The mean nearest-neighbour distance of Ag (fcc) is to be brought to 2.845 Å, within 0.002 Å, by adjusting the thickness of a film with (311) faces. All runs use EAM in LAMMPS 22 Jul 2025. Results can be obtained at 4.9, 7.3, 9.8 and 12.2 Å. Intermediate or additional settings are not available.

At 4.9 Å, the initial calculation yields 2.821 Å. An extreme setting was used for the first run, and the resulting value fell short of the target. The remaining settings all lie on one side of it. Of these, 7.3 Å came next and gave 2.836 Å. The last step went in the right direction but not far enough, so 12.2 Å is tried next. It gives 2.853 Å. Between 7.3 Å and 12.2 Å the target must be crossed, and 9.8 Å is therefore taken next. It returns 2.845 Å. With this result inside the tolerance, the search stops.